### Selection from crystals that contain bismuth on the basis of band gap

For a set of 14 crystals that contain bismuth, a candidate with a band gap of 1.724 eV, within 0.100 eV, was sought. The calculations were performed with VASP 6.6.1 and PBE+D3(BJ), one candidate at a time.

Below, the formation energy known from earlier calculations is tabulated for each of the candidates.

```
candidate,formation energy (eV/atom)
Bi4TeSe3S2 (Cm),-0.356
InBi3Te3Se3 (R3m),-0.312
Bi3As5O12 (P1),-1.220
Bi4Se3SCl4 (Pm),-0.731
BiI (zinc blende),0.429
VBiC2 (R3m),0.920
BiSb2I2Cl (Pmc2_1),-0.374
BiSb3Se5S (Cm),-0.275
PdBi2 (I4/mmm),-0.240
AuBiSe2 (P3m1),0.035
Zn2BiBr (R3m),-0.103
Zn3Bi2S2Cl8 (C2/m),-0.966
BiTeCl (P6_3mc),-0.631
Bi2Sb2Te2SeS3 (Cm),-0.285
```

The choice of the next candidate was based on earlier results for crystals that contain bismuth, according to which a higher formation energy is mostly accompanied by a smaller band gap.

The first candidate was BiTeCl, for which a band gap of 1.192 eV was obtained. Since the value fell short of the target, Zn3Bi2S2Cl8, with a lower formation energy of -0.966 eV/atom, was calculated next, yielding 2.687 eV. According to a linear estimate, the target corresponded to a formation energy of about -0.750 eV/atom. The next candidate was Bi4Se3SCl4 (-0.731 eV/atom), which gave 1.697 eV. Agreement within the tolerance was thereby obtained, and the search among the crystals was ended after three runs.